Finding a crystal with a given effective hole mass among crystals that contain lithium

Here the task was to find, among 9 crystals that contain lithium, a crystal with an effective hole mass of 2.99 mₑ (tolerance 0.07 mₑ). We worked through them one by one with TPSS calculations in VASP 6.6.1. We did not relax the structures in these runs. That had been done beforehand with PBE. The table below gave the band gap for every candidate, taken from earlier calculations.

```json
[
  {"candidate": "Li2TaNbSe6 (R3)", "band gap (eV)": 0.4},
  {"candidate": "Li2TaSbO6 (R3)", "band gap (eV)": 3.1},
  {"candidate": "Li3PSe4 (I-42m)", "band gap (eV)": 2.0},
  {"candidate": "Li2TaPO6 (R3)", "band gap (eV)": 3.7},
  {"candidate": "Li2TaNbO6 (R3)", "band gap (eV)": 3.7},
  {"candidate": "LiLa2RuO6 (P2_1/c)", "band gap (eV)": 0.5},
  {"candidate": "Li2TaAsO6 (R3)", "band gap (eV)": 2.8},
  {"candidate": "NaLiAl2O4 (Pc)", "band gap (eV)": 4.2},
  {"candidate": "Li2TaNbS6 (R3)", "band gap (eV)": 0.9}
]
```

We relied on a trend from earlier results for crystals that contain lithium: a larger band gap mostly came with a larger effective hole mass.

The first candidate was Li2TaNbO6, and its effective hole mass came out as 1.91 mₑ. With the result below the target, we chose NaLiAl2O4, which had a larger band gap at 4.2 eV, and got 2.98 mₑ. That matched 2.99 mₑ, which made this the crystal we had been after.